## Finding the pressure that gives Si3C (R3m) a set mean nearest-neighbour distance

Task: find the pressure at which the mean nearest-neighbour distance of Si3C (R3m) reaches 1.939 Å within 0.004 Å, using PBEsol calculations in GPAW. Only the settings 0, 5, 10, 15 and 20 GPa are available for runs.

A first run at 0 GPa yields 2.015 Å. The value is too high. Since pressure usually brings the atoms closer together, the next setting is 5 GPa, which gives 1.994 Å.

A straight line through the last two runs reaches the target near 18.1 GPa. The nearest available setting, 20 GPa, gives 1.939 Å. The result is close enough to 1.939 Å, so the search is complete after three runs.